# AlAu2Sn (P-6m2): mean nearest-neighbour distance against strain along [0001] under uniaxial stress

Target: a mean nearest-neighbour distance of 2.6957 Å for AlAu2Sn (P-6m2), within 0.0009 Å. The strain along [0001] under uniaxial stress is varied in PBEsol runs with VASP. The only available settings are -2.25, -1.5, -0.75 and 0 %.

At 0 %, the first run gives 2.7083 Å. The value so far is too high. Since stretching a crystal usually moves its atoms apart, the next run uses -0.75 %, which gives 2.7016 Å.

The linear estimate from the last two runs is about -1.41 %, so the next run is at -1.5 %, the nearest setting: 2.6953 Å. With this result inside the tolerance, the search is complete.